A maximum zone-centre phonon frequency without LO shift of 712 cm⁻¹, within 20 cm⁻¹, is sought among 15 crystals of space group P-43m, calculating the candidates one by one with MACE-MPA-0+D3(BJ) in MACE. Earlier calculations give the volume per atom of each candidate, as listed in the table below.

| candidate | volume per atom (Å³) |
|---|---|
| NbCu3O4 | 17.2 |
| Sn3As4 | 27.8 |
| ZrHf3O8 | 11.0 |
| VCu3S4 | 18.8 |
| Li3SbO4 | 19.0 |
| GaIn3Sb4 | 33.1 |
| VCu3Te4 | 23.9 |
| BaNaIn3P4 | 28.9 |
| Al4SbAs3 | 24.0 |
| Al4Sb3As | 27.2 |
| NbAu3Se4 | 25.9 |
| Zn3CdO4 | 13.1 |
| VCu3Se4 | 20.7 |
| Al4SbP3 | 22.0 |
| GaIn3P4 | 24.5 |

Earlier results for crystals of space group P-43m show that those with a larger volume per atom mostly have a lower maximum zone-centre phonon frequency without LO shift. The choice of candidate follows this rule.

The calculation for Sn3As4, taken first, yields 210 cm⁻¹.

Since the result is too low, ZrHf3O8 is taken next, with its smaller volume per atom of 11.0 Å³. It gives 709 cm⁻¹.

The result meets the target of 712 cm⁻¹ within the tolerance, so this is the crystal sought.